The question here is which of 11 crystals that contain lead reaches an elastic constant C44 of 17 GPa, give or take 3 GPa. We calculated the elastic constant C44 one candidate at a time, using MACE-MPA-0 in MACE.

The table below lists the volume per atom of each candidate, taken from earlier calculations.

| candidate | volume per atom (Å³) |
|---|---|
| BaZr2PbO6 (P4/mmm) | 15.17 |
| GePbB2O6 (R-3) | 11.36 |
| MgPt6PbO8 (Pm-3) | 12.38 |
| Ba4Sn5PbO15 (P4/mmm) | 14.52 |
| ScPb2SbO6 (P4/mmm) | 13.84 |
| AgPb3 (Cu3Au type) | 28.32 |
| ZnPbAsP (P3m1) | 26.29 |
| YPb3 (Cu3Au type) | 29.14 |
| Ge7Pb (P3m1) | 25.48 |
| SiGe2Pb (R3m) | 26.44 |
| Pb3Te2S (I4/mmm) | 32.79 |

Among crystals that contain lead, earlier results show that a lower elastic constant C44 is mostly found where the volume per atom is larger. This guided our choice. For Pb3Te2S, our first candidate, we get an elastic constant C44 of 12 GPa. This is too low, so next we tried a crystal with a smaller volume per atom: YPb3, whose volume per atom is 29.14 Å³. It gives 18 GPa. Since this is within the tolerance of the target, we can stop here.